Among 9 films with (010) faces, we seek one with an ionisation energy of 7.04 eV within 0.05 eV. The calculations use HSE06@PBE as implemented in GPAW, one candidate at a time. Structural relaxation preceded these calculations and used PBEsol. The table gives the band gap of the candidates, taken from earlier calculations.

```
candidate        crystal structure    film  band gap (eV)
Ge2SnTe2Se(010)                 Cm   6.3 Å          0.741
Bi2O3(010)                  P2_1/c   8.1 Å          3.466
MgSiP2(010)                 Pna2_1   8.1 Å          2.318
AlGa2As3(010)                   Cm  12.1 Å          1.542
CaZrS3(010)                   Pnma   5.5 Å          2.915
ZrHfO4(010)                   Pmmn   7.1 Å          5.411
AlGaIn3P5(010)                  Cm   8.1 Å          1.948
Al2In3SbP4(010)                 Cm   4.1 Å          2.289
ZnPbS2(010)                     Cm   3.7 Å          3.511
```

The choice of candidates follows a trend in earlier results for films with (010) faces. There, a larger band gap mostly comes with a higher ionisation energy.

The first candidate is AlGaIn3P5(010). Its ionisation energy comes out as 5.79 eV. The result is too low. We therefore pick a crystal with a larger band gap: ZrHfO4(010), at 5.411 eV. It gives 7.02 eV. With this result inside the tolerance, the search identifies this crystal and stops.